Which of 15 crystals that contain sulfur has a density of 4.676 g/cm³, to within 0.200 g/cm³? To answer this, candidates are calculated one after another with AM05 in SIESTA 5.4.2. As a basis for the selection, the table lists the previously known mean atomic mass of each candidate.

```
candidate	structure	mean atomic mass (u)
Pb2SeS	P4/mmm	131.4
Pb4Te2SeS	C2/m	149.4
MgCd2S3	Immm	57.6
ZnBe3SO3	Pm	21.6
SnS	WC type	75.4
MnZnS2	Cm	46.1
GeSn2S3	P-3m1	67.7
LaS	rock salt	85.5
TaNbCS	Imm2	79.5
Ag4SiGeS6	P1	60.4
Li8SeS3	Pm-3m	19.2
Cd3SeS2	Imm2	80.1
K8SeS3	Pm-3m	40.7
Al5AuS8	F-43m	42.0
Sn5Te4S	I4/mmm	113.6
```

For crystals that contain sulfur, earlier results indicate that the density is mostly higher where the mean atomic mass is higher. This trend is used to choose the next candidate. Starting with Cd3SeS2, one obtains a density of 5.154 g/cm³. Since the result is too high, the search moves to a lower mean atomic mass. The candidate SnS, whose mean atomic mass is 75.4 u, gives 5.212 g/cm³. The result for SnS moved away from the target, contrary to the rule of thumb. The mean atomic mass is evidently not the only factor, and the search continues. Since the result is too high, the search moves to a lower mean atomic mass. The candidate GeSn2S3, whose mean atomic mass is 67.7 u, gives 4.974 g/cm³. As the result exceeds the target, the next candidate should have a lower mean atomic mass. Ag4SiGeS6, at 60.4 u, is chosen and yields 4.704 g/cm³. Accordingly, this is the crystal sought, and the search is concluded.